We want the film height of ZrSnTe4 (single layer) to come to 3.51 Å, within 0.01 Å, and ask which biaxial strain in its plane achieves this. The answer comes from PBE calculations in GPAW. The choice is restricted to 0, +1, +2 and +3 %, since these are the only settings at which a run can be made.

Starting at 0 %, we find 3.58 Å. An extreme setting was used first, and it produced a value above what we want. The search can only go one way from there. The next run, with +1 %, gives 3.54 Å. By a straight-line estimate from the two latest runs, we need about +1.8 %. The closest setting is +2 %, which gives 3.51 Å. This result lies within the tolerance, which completes the search.